Consider Zn2CdHgS4 (Cm). Calculations with PET-MAD-S 1.6 in UPET 0.3.1 are used to find the biaxial strain in the (100) plane at which its mean nearest-neighbour distance equals 2.3627 Å, to within 0.0010 Å. In this exercise the calculations can be carried out only at the settings -3, -2, -1 and 0 %, so the answer must be chosen from among these values.

The first run, at 0 %, gives 2.3861 Å.

At this stage the value is too high. It is known that stretching a crystal usually moves its atoms apart, and so the setting −2 % should bring the value closer to the target. The run gives 2.3708 Å.

A straight line through the last two runs reaches the target at about −3.1 %. The nearest available setting is −3 %, and it gives 2.3632 Å.

This is within the tolerance of the target, so the search ends here.